# Finding the biaxial strain in the (10-10) plane that gives AlIn3O6 (R3) a target minimum direct gap

Using VASP at the LDA level, we searched for the biaxial strain in the (10-10) plane giving AlIn3O6 (R3) a minimum direct gap of 1.922 eV, within 0.010 eV. We can carry out calculations at -2, -1, 0, +1 and +2 %, and at no other settings.

A first calculation at 0 % yields 2.024 eV. That is too high, and one run does not show which way to go, so we tried +2 % next, which gives 1.819 eV.

A straight line through the last two runs reaches the target at about +1.0 %. The nearest available setting is +1 %, which gives 1.928 eV. Close enough to 1.922 eV, so the search is complete.